### Picking a crystal by volume per atom among crystals that contain molybdenum

Which of 11 crystals that contain molybdenum has a volume per atom of 14.49 Å³, within 0.20 Å³? The volume per atom is calculated with r2SCAN in VASP 6.6.1, one candidate at a time.

Below, the known mean atomic mass of each candidate is listed:

```
candidate   structure  mean atomic mass (u)
IrRu2MoO8          Pm                  51.5
MoSb          WC type                 108.9
Mo2B           I4/mcm                  67.6
TiTa2MoC2        P3m1                  88.3
CrMo2SiN4       P-6m2                  41.0
ZrTiMo2Si4         Pm                  55.4
TiMo        CsCl type                  71.9
Nb2CrMoN2      P2_1/m                  60.3
ReMoO6         P4/mmm                  47.3
Ti3Co7Mo3         R3m                  64.9
Nb3Mo3C4         P4mm                  61.5
```

The choice is guided by earlier results for crystals that contain molybdenum, where a larger volume per atom is mostly found together with a higher mean atomic mass.

First, Nb2CrMoN2 is calculated, giving 11.77 Å³. Since the result is too low, we pick a crystal with a higher mean atomic mass, namely TiMo (71.9 u), and get 15.74 Å³. A straight line through the last two results puts the target at a mean atomic mass of about 68.2 u. Among the candidates left, Mo2B comes nearest (67.6 u), and it gives 12.18 Å³. After three runs, the search stops without a match. The results so far and the rule behind the search say that the wanted crystal should have a mean atomic mass between 67.6 u and 71.9 u. None of the untried candidates falls in that range. The closest result was that of TiMo, with 15.74 Å³.